The target is an in-plane stress of 2.702 GPa for Al2AsP (R3m), to within 0.400 GPa. The setting varied is biaxial strain in the (0001) plane, and each run uses PBE in CP2K. Calculations are available only at the following settings: -2.4, -1.2, +1.2 and +2.4 %.

Starting at -2.4 % yields -4.362 GPa. The value so far is too low. Since more stretching needs more tensile stress, the next setting is +1.2 %, on the side this points to. It gives 1.942 GPa.

A further step in the same direction, to +2.4 %, returns 3.721 GPa. The search ends without a match. The target of 2.702 GPa falls between the results for +1.2 % and +2.4 %, two neighbouring settings, and neither is within the tolerance. +1.2 % is closer, with 1.942 GPa, and a straight line between the results meets the target at about +1.7 %.